Screening crystals of four elements for band gap

We seek, among 11 crystals of four elements, a crystal whose band gap is 1.247 eV to within 0.100 eV. Each candidate is calculated in turn using G0W0@PBE in ABINIT. The geometries used here come from an earlier relaxation with r2SCAN.

The mean atomic mass is already known for each candidate:

```
candidate  structure  mean atomic mass (u)
CsSnI2Br      P4/mmm                   117
Rb2Li2SeS       P4mm                    49
AlGaBN3         P3m1                    25
GaCuSeS         Pmm2                    61
CsSnBrCl2     P4/mmm                    80
NaAuH2S2          Pm                    48
Al2CuAgO4      P-6m2                    36
SrAlSiH         P3m1                    36
CsKSn2P2        P3m1                    79
SrAlSnH         P3m1                    59
GaInAsP         Pmm2                    73
```

Earlier results for crystals of four elements show that those with a higher mean atomic mass mostly have a smaller band gap. This guides the choice of the next candidate.

A first calculation, for Al2CuAgO4, yields a band gap of 1.953 eV. The value exceeds the target, so the choice moves to a higher mean atomic mass. Rb2Li2SeS (49 u) gives 4.060 eV. This departs from the rule of thumb, since the result for Rb2Li2SeS moved away from the target. The mean atomic mass is not all that counts. The search continues. Since the value lies above the target, I choose a crystal with a higher mean atomic mass. This is CsSnBrCl2 (80 u), which gives 1.272 eV. The condition is satisfied, and the search is complete after three runs.